The target is a formation energy of -2.70 eV/atom, within 0.09 eV/atom, among 11 crystals that contain aluminium. We evaluate the candidates singly with MACE-MPA-0 in MACE.

From earlier calculations, the volume per atom of each candidate is known:

<table>
<tr><th>candidate</th><th>structure</th><th>volume per atom (Å³)</th></tr>
<tr><td>Al4Ni</td><td>R-3m</td><td>14.9</td></tr>
<tr><td>AlAuSn2</td><td>P-3m1</td><td>23.9</td></tr>
<tr><td>SrAl2SnO6</td><td>R3</td><td>11.1</td></tr>
<tr><td>Y2Al3N5</td><td>I4/mmm</td><td>11.7</td></tr>
<tr><td>Li2Al2SiGe3O12</td><td>P1</td><td>10.8</td></tr>
<tr><td>AlGa4BAs6</td><td>Cm</td><td>22.1</td></tr>
<tr><td>Hf2Al3Ir</td><td>R-3m</td><td>16.9</td></tr>
<tr><td>CaZnAl8Co2</td><td>Cmmm</td><td>17.4</td></tr>
<tr><td>AlGa2N3</td><td>P3m1</td><td>11.3</td></tr>
<tr><td>ZrAlSiC</td><td>P4/mmm</td><td>15.8</td></tr>
<tr><td>HfAl</td><td>WC type</td><td>19.4</td></tr>
</table>

Earlier work on crystals that contain aluminium shows the formation energy mostly rising together with the volume per atom, so candidates with a larger volume per atom are expected to have a higher formation energy.

1. For HfAl, the first candidate, we obtain a formation energy of -0.22 eV/atom.
2. The result exceeds the target. We therefore pick SrAl2SnO6, whose volume per atom is smaller at 11.1 Å³, and obtain -2.65 eV/atom.

This crystal is the one the search looks for, so it ends here.